Finding a crystal with a set band gap among crystals of space group Cm

The question was which of 9 crystals of space group Cm has a band gap of 1.439 eV, within 0.070 eV. We calculated the band gap for one candidate at a time with PBE in Quantum ESPRESSO. The candidates and their already known mean atomic masses were as follows.

| candidate | mean atomic mass (u) |
|---|---|
| MgZnPb2Te4 | 127 |
| ZnCdSnPb2Se5 | 111 |
| FeCo2Pt | 92 |
| SnPbTeS | 121 |
| BaSrMg2 | 68 |
| In3Sb3As2P4 | 82 |
| MgZnCd2Co2O6 | 44 |
| Al3BN4 | 18 |
| Ti4SN4O | 30 |

Earlier results for crystals of space group Cm showed that those with a higher mean atomic mass mostly have a smaller band gap. This guided the choice of candidates.

A first calculation for In3Sb3As2P4 gave 0.000 eV. The value was below the target. We moved to a lower mean atomic mass and took Ti4SN4O (30 u), which gave 1.780 eV. A straight line through the last two results put the target at a mean atomic mass of about 40 u. The nearest remaining candidate was MgZnCd2Co2O6 (44 u), which gave 0.000 eV. The search was closed after three runs without finding a suitable crystal. To reach 1.439 eV, the mean atomic mass would have had to lie between 30 u and 44 u, going by the rule and the results obtained. The untried candidates all fell outside this range. The closest value recorded was 1.780 eV, for Ti4SN4O.